The task is to find, among 11 crystals of space group Pm, a crystal with a maximum zone-centre phonon frequency without LO shift of 168 cm⁻¹, within 40 cm⁻¹. Candidates are calculated one at a time with PET-OMat-S in UPET. The table lists the bulk modulus of the candidates, as obtained in earlier calculations.

| candidate | bulk modulus (GPa) |
|---|---|
| V3Bi3N8 | 54.6 |
| MgCdCo2O4 | 111.2 |
| InCuAg4Sn2 | 62.2 |
| BaZn4Pb7S12 | 29.3 |
| B4PN3 | 271.5 |
| PtIrSiGe | 175.9 |
| MnFe3B4 | 238.1 |
| Nb3CoNi4Si4 | 195.5 |
| ZrHf3Si3Ge | 141.1 |
| Si5SnN8 | 175.5 |
| Ag3Au2PdSn2 | 88.8 |

As a guide, earlier data on crystals of space group Pm show that the maximum zone-centre phonon frequency without LO shift is mostly higher for those whose bulk modulus is higher.

For ZrHf3Si3Ge, the first candidate, the maximum zone-centre phonon frequency without LO shift comes out as 382 cm⁻¹. Since the value exceeds the target, a crystal with a lower bulk modulus is chosen next. This is Ag3Au2PdSn2, at 88.8 GPa, which gives 148 cm⁻¹. This matches the target within the tolerance, so this crystal is the one sought.